We sought the pressure at which the linear thermal expansion coefficient at 300 K of LiZnP (half-Heusler) reaches 10.7 ×10⁻⁶/K, within 0.3 ×10⁻⁶/K, using PBEsol calculations in VASP. Runs can be carried out only at 0, 3, 6 and 12 GPa, with no intermediate settings.

A first calculation at 12 GPa gives a value of 8.2 ×10⁻⁶/K. With the first run placed at one end of the range of settings and its result too low, all remaining candidates lie on a single side. Among them, 3 GPa comes next, and it gives 12.4 ×10⁻⁶/K. The linear estimate based on the last two runs is about 6.6 GPa, and the closest setting that can be used, 6 GPa, gives 10.5 ×10⁻⁶/K. This value is within the tolerance, so the search ends after three runs.